Target: a density of 16.318 g/cm³, within 0.500 g/cm³, among 16 crystals that contain tantalum. Calculations are SCAN in VASP, one candidate per run.

The mean atomic mass is already known for every candidate and is listed below.

| candidate | structure | mean atomic mass (u) |
|---|---|---|
| TaS | NiAs type | 106.5 |
| TiTa2N | P4/nmm | 105.9 |
| HfTaAl4 | F-43m | 77.9 |
| TaMo | CsCl type | 138.4 |
| TaVP2 | Imm2 | 73.5 |
| Ta7Ag | Im-3m | 171.8 |
| TaNbC | P3m1 | 95.3 |
| TiTaN2 | Imm2 | 64.2 |
| ZrTiTaSi6 | P2 | 54.3 |
| Ca2ScTaO6 | Pmm2 | 40.2 |
| Sr2ScTaO6 | Pmm2 | 49.7 |
| Ta3Au | Pm-3n | 185.0 |
| TaRu | CsCl type | 141.0 |
| ScTaSn2O6 | Fm-3m | 55.9 |
| TaIr3 | Cu3Au type | 189.4 |
| ZrTaSi | P4/nmm | 100.1 |

For crystals that contain tantalum, earlier results suggest that when the mean atomic mass is higher, the density is mostly higher as well. That guides my next pick. For TiTaN2, the first candidate, the result is 10.452 g/cm³. That falls short, so I went to a higher mean atomic mass with TaMo (138.4 u): 14.036 g/cm³. The linear estimate from the last two results is a mean atomic mass of about 185.6 u. The closest remaining candidate is Ta3Au, at 185.0 u, which gives 17.884 g/cm³. A straight line through the last two results puts the target at a mean atomic mass of about 166.0 u. Among those left, Ta7Ag comes nearest (171.8 u), and it gives 16.472 g/cm³. Ta7Ag comes out at 16.472 g/cm³, which meets the target of 16.318 g/cm³.